It was to be found which of 11 crystals that contain tin reaches a shear modulus of 37 GPa, within 1 GPa. For this, the candidates were calculated one at a time with r2SCAN, using GPAW. Listed below is the formation energy of each candidate, taken from earlier calculations.

| candidate | formation energy (eV/atom) |
|---|---|
| GeSn (zinc blende) | 0.03 |
| Mg2Sn (antifluorite) | -0.26 |
| Mg3Sn (Cu3Au type) | -0.14 |
| MgCuSn (half-Heusler) | -0.19 |
| SiSn (wurtzite) | 0.15 |
| Cd2GeSnAsP3 (P1) | -0.17 |
| SiSn (P-6m2) | 0.13 |
| CaSn3 (Cu3Au type) | -0.34 |
| SnS2 (I-42d) | -0.45 |
| In2CdSnAs2P2 (Fmm2) | -0.29 |
| LiAg2Sn (Heusler) | -0.19 |

In the search, use was made of earlier results for crystals that contain tin, which show that a higher shear modulus is mostly found together with a higher formation energy.

1. A value of 42 GPa was obtained for SiSn (wurtzite), the first candidate.
2. Too high a result was obtained, and the next candidate, GeSn, was picked for its lower formation energy of 0.03 eV/atom. Its result is 37 GPa.

With this value the target of 37 GPa is reached within the tolerance, and this crystal was taken as the answer after two runs.